### Mo2Se3S (single layer): minimum direct gap against biaxial strain in its plane

For Mo2Se3S (single layer), the minimum direct gap should be 1.342 eV, within 0.020 eV. Which biaxial strain in its plane gives this? GFN1-xTB calculations in tblite 0.8.0 are used to find out. Runs are possible only at -1.6, -0.8, 0, +0.8 and +1.6 %.

Start at -0.8 %. The result is 1.433 eV.

Too high. One point cannot show the direction. We try -1.6 % and get 1.530 eV.

A linear estimate from the last two runs gives about -0.05 %. The closest setting we can use is 0 %. The result is 1.342 eV.

This is within the tolerance of the target value. We stop here after three runs.

The table gives every run from above, in the order of calculation.

```
strain (%)  minimum direct gap (eV)
-0.8                          1.433
-1.6                          1.530
0                             1.342
```